For C (R-3m), we search for the strain along [11-20] under uniaxial stress that brings the volume per atom to 8.66 Å³. A result within 0.01 Å³ counts as a match. The method is GFN1-xTB, and the program is tblite. Only the following settings are possible for the runs: -1, -0.5, 0, +0.5 and +1 %.

We begin with a run at 0 %. It gives 8.61 Å³.

It is known that stretching a crystal usually gives it more volume. The current value is too low, so the next setting was +1 %. This run gave 8.66 Å³.

This is within the tolerance, and the search is finished.